Picking one of the crystals of three elements by its effective electron mass

We have 15 crystals of three elements. We want one with an effective electron mass of 0.761 mₑ, give or take 0.030 mₑ. Each candidate is calculated separately with r2SCAN+rVV10 in VASP 6.6.1. The crystal structures were relaxed before these calculations. This was done with another method, rev-vdW-DF2.

Earlier calculations give the minimum direct gap of each candidate. The table below lists these values.

```
candidate  structure  minimum direct gap (eV)
WMoO6         Pmn2_1                      2.5
Pb4Se3S         Pmm2                      1.1
CdPb3O4         P4mm                      1.9
BaGeF4        P4/nmm                      4.3
WMo3O12           Pm                      2.6
SrSnO2          P4mm                      1.4
WMo2O6          P3m1                      1.4
B2PN           P-6m2                      0.7
Ga2Ge2O5       P-3m1                      1.2
WMoO4          P-6m2                      1.5
WMoO6         P2_1/m                      2.4
WMo3O8         P-6m2                      1.5
Ge8Se7S           Pm                      1.1
WMoO6         Pmc2_1                      2.6
WMoSe4          Pmma                      1.3
```

Earlier work on crystals of three elements gives us a hint. If the minimum direct gap is larger, the effective electron mass is mostly larger as well. We follow this hint when choosing.

The first candidate is Ge8Se7S. Its effective electron mass comes out as 0.244 mₑ.

The value lies below the target. The next candidate should have a larger minimum direct gap. WMo3O12 has 2.6 eV, and it gives 0.883 mₑ.

A straight line through the last two results puts the target at a minimum direct gap of about 2.3 eV. Of the remaining candidates, WMoO6 (P2_1/m) comes nearest (2.4 eV), and it gives 0.517 mₑ.

The target is higher than this. We move to a crystal with a larger minimum direct gap. That is WMoO6 (Pmn2_1), at 2.5 eV. The result is 0.778 mₑ.

This is the crystal we were looking for. The search stops here.